Finding the biaxial strain in the (0001) plane that gives SiC (P6_3mc) a prescribed volume per atom

The question to be answered is at which biaxial strain in the (0001) plane the volume per atom of SiC (P6_3mc) reaches 9.951 Å³, within 0.030 Å³. It is answered by calculations with Tersoff in LAMMPS. It is assumed that runs are possible at -2, -1, 0, +1 and +2 % and at no other settings.

A first run is made at 0 %, and a value of 9.797 Å³ is obtained.

The next setting is fixed by the observation that stretching a crystal usually gives it more volume. As the present value is too low, the run is made at +2 %. It gives 10.120 Å³.

A straight line through the last two runs reaches the target at about +1.0 %. The nearest available setting is +1 %, which gives 9.957 Å³.

This is within the tolerance, and the search is ended.